Setting pressure to reach a chosen change in volume per atom in Zn3SeS2 (P6_3mc)

At which pressure does the change in volume per atom of Zn3SeS2 (P6_3mc) reach −8.459 %, within 0.300 %? This is determined here through PBEsol calculations in VASP 6.6.1. Only the settings 2, 4, 6 and 8 GPa are accessible to the calculations.

A first calculation is made at 6 GPa, with the result −6.808 %. This is too high. As a single run does not show which direction to take, a second run is made at 4 GPa. It gives −4.781 %. A straight line through the last two runs reaches the target at about 7.6 GPa. The nearest available setting, 8 GPa, gives −8.559 %. The value is sufficiently close to the target of −8.459 %, and the search is complete after three runs.